At what thickness of a film with (100) faces does the mean nearest-neighbour distance of LiLaTiO4 (P4/nmm) reach 1.985 Å, to within 0.002 Å? Calculations with PBE in the unnamed code answer the question. The choice is limited, as the calculations can be carried out only at 3.8, 5.6, 7.5 and 9.4 Å.

The first run, at 7.5 Å, gives 2.002 Å. This is above the target, but one run alone cannot say in which direction to move. A second run at 5.6 Å gives 2.000 Å. The change was in the right direction, though too small. Pushing on to 3.8 Å gives 1.985 Å. That lies within the tolerance, and no further runs are needed.